Search over strain along [100] under uniaxial stress for a target mean nearest-neighbour distance in MgHg2Te2S (Imm2)

The strain along [100] under uniaxial stress is sought at which MgHg2Te2S (Imm2) has a mean nearest-neighbour distance of 2.6263 Å (tolerance 0.0005 Å). Runs are done with LDA in GPAW 26.7.0. The available settings are limited to -1, 0, +1 and +2 %, and no runs are possible in between.

The initial calculation is made at +1 % and returns 2.6302 Å. Status: the value is too high. It is known that stretching a crystal usually moves its atoms apart. Setting −1 % lies on the side this indicates, and its result is 2.6246 Å.

Fitting a straight line to the last two results puts the target near −0.4 %. A run at 0 %, the nearest available setting, yields 2.6273 Å. The search stops here without a result inside the tolerance. The target, 2.6263 Å, falls between the values from the neighbouring settings −1 % and 0 %. Setting 0 % gives the closest value, 2.6273 Å. By linear interpolation, the target would be reached at about −0.4 %.

Below is the complete list of runs, in the order in which they were performed.

| strain (%) | mean nearest-neighbour distance (Å) |
|---|---|
| 1 | 2.6302 |
| −1 | 2.6246 |
| 0 | 2.6273 |